Candidates: 12 crystals of four elements. Target: a volume per atom of 12.1 Å³, within 0.4 Å³. Method PBE, code VASP, one candidate per run. Each candidate's mean atomic mass is available in advance, as listed here.

```
candidate	mean atomic mass (u)
ScTi2AgO6 (I-42m)	34
Pt5IrSiGe2 (Pm)	149
La3Co2Ni11Si2 (Cmmm)	69
Fe2CoNi3Pd2 (Pmm2)	70
Nd3GaNiSe7 (P6_3)	93
LuNi2B2C (I4/mmm)	54
InCoNi21Si6 (F-43m)	54
Si2Ge2PbC (P3m1)	70
Zr2TiWSi4 (Pm)	66
Al2CoCuRu2 (P4/mmm)	63
Pr2FeSiGe5 (C2/m)	81
SrFePd3C (Pnma)	79
```

In earlier results for crystals of four elements, the volume per atom is mostly larger when the mean atomic mass is higher. This is used to choose the next candidate.

Run 1 is Zr2TiWSi4. Its volume per atom is 16.1 Å³.

This is too high, so the next candidate has a lower mean atomic mass: ScTi2AgO6, with 34 u. It gives 11.1 Å³.

To bring the value up, InCoNi21Si6 is taken next, with a higher mean atomic mass of 54 u. It gives 11.9 Å³.

This is the crystal that was looked for, after three runs.